The aim is to find the pressure for which Sr2Hg2TeC (P-6) has a lattice parameter a of 7.903 Å, with a tolerance of 0.005 Å. Each run is a calculation with PBE+D4 in CP2K. Calculations are available only at the following settings: 0, 0.5, 1 and 1.5 GPa.

The first run, at 0 GPa, gives 7.941 Å. At this point the result is too high. It is known that pressure usually shortens the lattice parameters. The search therefore continues with 0.5 GPa, and the value becomes 7.914 Å. We are closer but not yet there, so the next run goes further, to 1 GPa, and gives 7.890 Å. The closest result is 7.914 Å, obtained with 0.5 GPa. That setting and its neighbour form the pair 0.5 GPa and 1 GPa, whose results bracket 7.903 Å without either falling within the tolerance. A straight line between them meets the target at approximately 0.73 GPa.